## Determination of the share of Co replaced by Cu at which CoGe (P2_13) attains a prescribed lattice parameter a

At which share of Co replaced by Cu does the lattice parameter a of CoGe (P2_13) come to 4.667 Å, within 0.003 Å? Calculations with PBE, carried out in VASP 6.6.1, are used to answer this. The settings for which runs can be made are limited to 0, 6.25, 12.5 and 25 %. Values between or beyond these cannot be calculated.

Starting at 6.25 %, the calculation gives 4.649 Å.

The value is too low, and with only one run the direction is undetermined. The second run, at 25 %, gives 4.699 Å.

A linear estimate from the last two results places the target at about 13.0 %. The closest setting available, 12.5 %, gives 4.666 Å.

The result at 12.5 %, 4.666 Å, lies within the tolerance. The search therefore ends after three runs.